This memo tracks a search over 9 crystals that contain nitrogen. Target maximum zone-centre phonon frequency without LO shift: 366 cm⁻¹, within 20 cm⁻¹. Runs use r2SCAN in VASP 6.6.1, one crystal at a time. The table lists the mean nearest-neighbour distance for each candidate, from earlier calculations.

| candidate | mean nearest-neighbour distance (Å) |
|---|---|
| ScGa5N6 (P-4m2) | 1.970 |
| ScAl2GaN4 (P3m1) | 1.928 |
| GaIn3N4 (Pm) | 2.055 |
| Ca3AsN (Pm-3m) | 2.573 |
| In2PN (P-4m2) | 2.304 |
| TaMoN (P4/nmm) | 2.198 |
| YSc2InN4 (C2/m) | 2.285 |
| SrCN2 (R-3m) | 1.582 |
| AcN (wurtzite) | 2.543 |

The choice follows a trend seen in earlier results. For crystals that contain nitrogen, those with a larger mean nearest-neighbour distance mostly have a lower maximum zone-centre phonon frequency without LO shift.

The first run is on In2PN. It gives 438 cm⁻¹. Too high, so we look for a larger mean nearest-neighbour distance. AcN has 2.543 Å. It gives 388 cm⁻¹. The result is above target. We move to a larger mean nearest-neighbour distance and pick Ca3AsN (2.573 Å). Result: 375 cm⁻¹. This is the crystal in question, and the search is done.